The aim is to find the biaxial strain in its plane at which the minimum direct gap of HfTeSe (single layer) reaches 1.56 eV, within 0.02 eV. This is determined by calculations with HSE06 in VASP. Before these calculations, the structures had been relaxed with PBEsol. Calculations can be carried out only at the following settings: 0, +1.5, +3 and +6 %.

The first run, at 0 %, gives 1.21 eV. The value from the first run was too low, and that run already used an extreme setting. So the search can only go one way. +3 % comes next and gives 1.40 eV. The straight line through the two most recent points crosses the target at about +5.5 %. A run at +6 %, the nearest available setting, gives 1.56 eV. As this is within the tolerance of the target value, no further runs were made. The search required three runs.